Which of 11 crystals that contain germanium has a density of 12.9 g/cm³, to within 0.3 g/cm³? The density is calculated with PBE in SIESTA, one candidate at a time. Below are the candidates and their already known mean atomic mass.

\begin{tabular}{lrr}
\hline
candidate & structure & mean atomic mass (u) \\
\hline
NbMoSi2Ge2 & F222 & 65.05 \\
Mo3Ge & Pm-3n & 90.12 \\
ZnGeO3 & R3c & 37.20 \\
ZrTaGe2 & Pmmm & 104.36 \\
HfGeO4 & P-4m2 & 52.52 \\
TaNbSi2Ge2 & Cm & 79.21 \\
Zr3Cu4Ge2 & P-62m & 74.79 \\
Pt5RuSiGe2 & Pm & 138.87 \\
NiRuSiGe & P2\_1/m & 65.12 \\
Ca4GeBr4 & P-43m & 61.40 \\
MoGe3 & Pm-3n & 78.46 \\
\hline
\end{tabular}

For crystals that contain germanium, earlier results link a higher mean atomic mass with a higher density in most cases. That trend steers the choice of candidate.

First candidate: Zr3Cu4Ge2. It gives 7.7 g/cm³. Below the target, so the search moves to a higher mean atomic mass. Pt5RuSiGe2, with 138.87 u, gives 14.8 g/cm³. Too high. The next candidate should have a lower mean atomic mass, so ZrTaGe2 (104.36 u) is tried. It gives 9.5 g/cm³. The search stops here without a result. The target was 12.9 g/cm³. Going by the rule and the values gathered, the mean atomic mass should lie between 104.36 u and 138.87 u, yet no candidate still to be tried falls within those bounds. Pt5RuSiGe2 came closest, at 14.8 g/cm³.